Goal: a minimum direct gap of 1.030 eV (tolerance 0.050 eV) among 12 crystals of space group I-4 that contain tellurium. Method: HSE06@PBE in GPAW, one candidate per run. The crystal structures were relaxed beforehand with PBEsol.

The table below lists the mean atomic mass of each candidate, which was already known.

```
candidate	mean atomic mass (u)
Cd4HgTe5	128.82
Al2HgTe4	109.28
Ga2HgTe4	121.49
In2HgTe4	134.38
Zn5Te4Se	91.63
Al2CdTe4	96.68
ZnGa2Te4	102.18
LiIn2AgTe4	106.86
NaLiGa2Te4	84.97
HfSnTe4	134.60
ZnAl2Te4	89.96
AlInCdTe4	109.23
```

For crystals of space group I-4 that contain tellurium, earlier results show that a higher mean atomic mass mostly goes with a smaller minimum direct gap, and I choose the next candidate on that basis. I started with NaLiGa2Te4 and obtained 2.376 eV. To bring the value down, I picked Cd4HgTe5, with a higher mean atomic mass (128.82 u), and got 1.135 eV. Linear estimate: mean atomic mass of about 132.53 u. Nearest remaining candidate: In2HgTe4, 134.38 u. Result: 1.144 eV. The result for In2HgTe4 moved away from the target, against the rule of thumb, so mean atomic mass alone does not settle the matter. I continued the search. Since the value exceeds the target, I took HfSnTe4, whose mean atomic mass is higher at 134.60 u. The result was 1.060 eV. With this result inside the tolerance, I have found the crystal, after four runs.